# A search over crystals that contain carbon for a given Young's modulus

The question here is which of 13 crystals that contain carbon has a Young's modulus of 451.4 GPa, within 10.0 GPa. The Young's modulus is calculated with PBEsol in Quantum ESPRESSO 7.5, one candidate at a time.

For reference, these are the formation energies of the candidates, known from earlier calculations:

```
candidate     structure  formation energy (eV/atom)
VAlC2            P6_3mc                      0.1638
NbC             WC type                     -0.2139
Hf2TiC2N          P-3m1                     -1.3344
CO2              P3_221                     -0.8839
SiSnC2            P-4m2                      0.3407
Al2TeC            I-42d                     -0.1505
BiCN2F             Cmcm                     -0.5226
YB2C2            P4/mbm                     -0.5033
TiNbC2            P-6m2                     -0.5640
Cr4CN3            Pm-3m                     -0.3774
HfNbC2            P-3m1                     -0.3577
Cu2C       antifluorite                      0.8827
Sc4C3              R-3m                     -0.3432
```

For crystals that contain carbon, earlier results suggest that the formation energy and the Young's modulus mostly move in opposite directions: a higher formation energy tends to mean a lower Young's modulus. I chose the candidates with this in mind. Starting with VAlC2, the result was 164.1 GPa. Too low, so the search moved to a lower formation energy. The next candidate, Hf2TiC2N with -1.3344 eV/atom, gave 481.5 GPa. The value is too high, so the next choice was TiNbC2, whose formation energy is higher at -0.5640 eV/atom. It came out at 217.1 GPa. Since the result is below the target, I moved to a lower formation energy and took CO2 (-0.8839 eV/atom), which gave 378.2 GPa. After four runs, the search has come up empty. Going by the results so far and the rule we used to steer it, the crystal we want should have a formation energy between -1.3344 eV/atom and -0.8839 eV/atom, but none of the remaining candidates falls in that range. The closest we got was Hf2TiC2N, at 481.5 GPa.